Finding the biaxial strain in the (001) plane that gives NbCo3 (Cu3Au type) a target density

At which biaxial strain in the (001) plane does the density of NbCo3 (Cu3Au type) reach 9.378 g/cm³, within 0.020 g/cm³? Calculations with PBE in VASP answer this. Calculations are available only at the following settings: -3, -2, -1 and 0 %.

We start at -2 % and obtain 9.567 g/cm³. So far the result is too high. It is known that stretching a crystal usually lowers its density. The search therefore continues with -1 % and obtains 9.465 g/cm³.

From the last two runs, a linear estimate gives about -0.1 %. The closest available setting, 0 %, yields 9.366 g/cm³. The result is close enough to the target of 9.378 g/cm³, and the search stops here.